The question here is which of 12 crystals of three elements has a density of 8.58 g/cm³, within 0.30 g/cm³. The density is calculated one candidate at a time with r2SCAN in the unnamed code. The following table lists the candidates together with their known mean atomic mass.

| candidate | structure | mean atomic mass (u) |
|---|---|---|
| Li2HN | R3m | 7.2 |
| SnPb3Te4 | Cmmm | 156.3 |
| Ti3Pb2O8 | C2/m | 52.8 |
| Nb2Fe3Mo | R-3m | 74.9 |
| VRuN | I-4m2 | 55.3 |
| Zn2CdTe3 | P3m1 | 104.3 |
| AlGa5N6 | R3 | 38.3 |
| ZnSnN2 | Pca2_1 | 53.0 |
| Ta2Al3Co | R-3m | 83.6 |
| HfTiGe | P4/nmm | 99.7 |
| TiMo2Si6 | C222 | 45.4 |
| LiH2N | I-4 | 5.7 |

Among crystals of three elements, a higher mean atomic mass has mostly gone together with a higher density in earlier results. The search uses this as a guide.

We start with TiMo2Si6, which gives 5.58 g/cm³. To bring the value up, we go to a higher mean atomic mass. The candidate HfTiGe, at 99.7 u, gives 9.06 g/cm³. Following a straight line through the last two results, the target should lie near a mean atomic mass of 92.2 u. The closest remaining candidate, Ta2Al3Co at 83.6 u, gives 9.56 g/cm³. The result for Ta2Al3Co moved away from the target, against the rule of thumb. The mean atomic mass is evidently not all that counts, and the search continues. To bring the value down, we go to a lower mean atomic mass. The candidate Nb2Fe3Mo, at 74.9 u, gives 9.13 g/cm³. The result lies above the target. We therefore move to a lower mean atomic mass and calculate VRuN (55.3 u), which yields 8.48 g/cm³. This crystal therefore meets the requirement, which completes the search.